Which of these 8 crystals that contain bismuth has a formation energy of −0.761 eV/atom, within 0.030 eV/atom? To answer that, the candidates were calculated one at a time with PBE+D3(BJ) in VASP. Here is the volume per atom of each candidate, taken from earlier calculations:

| candidate | structure | volume per atom (Å³) |
|---|---|---|
| HgBiO2 | C2/m | 19.429 |
| BiSb3Te6 | Pm | 32.096 |
| BiSCl | Pnma | 25.278 |
| AuBiH4O4 | P2/m | 11.500 |
| BiSb2AsTe4S2 | Cm | 28.735 |
| CdHgBiF | P-6m2 | 29.116 |
| Cu2BiSbO4 | P2_1/m | 14.155 |
| Sr2MgCu2Bi2O8 | I4/mmm | 13.841 |

A helpful pattern from earlier work on crystals that contain bismuth is that those with a larger volume per atom mostly have a higher formation energy. We can use that to decide which candidate to try.

For the first run I took AuBiH4O4, and the result is −0.856 eV/atom. This is less than the target, which points toward a larger volume per atom. Cu2BiSbO4, with 14.155 Å³, gives −0.765 eV/atom. That is close enough to −0.761 eV/atom, so the search stops with this crystal.